Dependence of the strain normal to the plane of ZnCd5Te6 (P31m) on the biaxial strain in the (0001) plane and search for a target value

The biaxial strain in the (0001) plane at which the strain normal to the plane of ZnCd5Te6 (P31m) reaches −1.11 %, within 0.10 %, is determined from calculations with PET-MAD-S 1.6 in UPET. Only the settings -2, -1, +1 and +2 % could be sampled in the runs.

The initial run is performed at +1 % and gives −0.74 %. It is known that a crystal that is stretched in a plane usually gets thinner across it. With the value so far too high, +2 % was therefore calculated next, giving −1.46 %. No setting was found within the tolerance. The target, −1.11 %, falls between the values for the neighbouring settings +1 % and +2 %, of which +2 % comes closest with −1.46 %. A straight line between them gives the target at approximately +1.5 %.